**Search among crystals that contain copper for a given maximum zone-centre phonon frequency without LO shift**

Task: find which of 15 crystals that contain copper has a maximum zone-centre phonon frequency without LO shift of 247.52 cm⁻¹, within 20.00 cm⁻¹. The maximum zone-centre phonon frequency without LO shift is calculated for one candidate at a time with PBE in SIESTA 5.4.2. Earlier calculations give the mean nearest-neighbour distance of each candidate:

```json
[
  {"candidate": "CuPbO2", "structure": "P4/mmm", "mean nearest-neighbour distance (Å)": 2.1662},
  {"candidate": "MgCuO2", "structure": "P-6m2", "mean nearest-neighbour distance (Å)": 2.0480},
  {"candidate": "Al2CdCu", "structure": "P-3m1", "mean nearest-neighbour distance (Å)": 2.5375},
  {"candidate": "NiCuPt", "structure": "half-Heusler", "mean nearest-neighbour distance (Å)": 2.4407},
  {"candidate": "CuPd", "structure": "CsCl type", "mean nearest-neighbour distance (Å)": 2.6062},
  {"candidate": "InCuPt", "structure": "half-Heusler", "mean nearest-neighbour distance (Å)": 2.6120},
  {"candidate": "ZnCu2", "structure": "I4/mmm", "mean nearest-neighbour distance (Å)": 2.5268},
  {"candidate": "Mg3Cu2O5", "structure": "I4/mmm", "mean nearest-neighbour distance (Å)": 2.1156},
  {"candidate": "MgCuNF", "structure": "P3m1", "mean nearest-neighbour distance (Å)": 1.9019},
  {"candidate": "ZnCuO2", "structure": "P-6m2", "mean nearest-neighbour distance (Å)": 2.0229},
  {"candidate": "AlCu", "structure": "Pmmn", "mean nearest-neighbour distance (Å)": 2.5417},
  {"candidate": "FeCu2H6", "structure": "Fm-3m", "mean nearest-neighbour distance (Å)": 1.6975},
  {"candidate": "TlCuO", "structure": "Cmme", "mean nearest-neighbour distance (Å)": 2.0739},
  {"candidate": "Li2InCu", "structure": "Heusler", "mean nearest-neighbour distance (Å)": 2.7271},
  {"candidate": "Cu2Pt", "structure": "CdI2 type", "mean nearest-neighbour distance (Å)": 2.5861}
]
```

In earlier results on crystals that contain copper, mean nearest-neighbour distances and maximum zone-centre phonon frequencies without LO shift mostly move in opposite directions, a larger mean nearest-neighbour distance going with a lower maximum zone-centre phonon frequency without LO shift. The search relies on this.

Starting with AlCu, the result is 346.58 cm⁻¹.

Since the value is too high, the next candidate is InCuPt, whose mean nearest-neighbour distance is larger (2.6120 Å). Result: 214.79 cm⁻¹.

The last two results give a linear estimate of about 2.5945 Å for the mean nearest-neighbour distance, so Cu2Pt, at 2.5861 Å, is next. It gives 247.19 cm⁻¹.

With this crystal the target 247.52 cm⁻¹ is met, and the search ends after three runs.